We want to find the biaxial strain in the (001) plane at which LiAlAg2 (P4/mmm) has a mean nearest-neighbour distance of 2.7526 Å, to within 0.0006 Å, using MACE-MPA-0 in MACE 0.3.16. Runs are only possible at the following settings: 0, +0.5, +1 and +1.5 %.

The first run, at 0 %, gives 2.7488 Å. Our current value is too low. Physics points the way here: stretching a crystal usually moves its atoms apart. Following that, we moved to +1 % and obtained 2.7564 Å. A linear estimate based on the last two runs suggests about +0.50 %, so the next run is at +0.5 %, which comes out at 2.7524 Å. With that, the result sits within the tolerance of the target, and the search closes after three runs.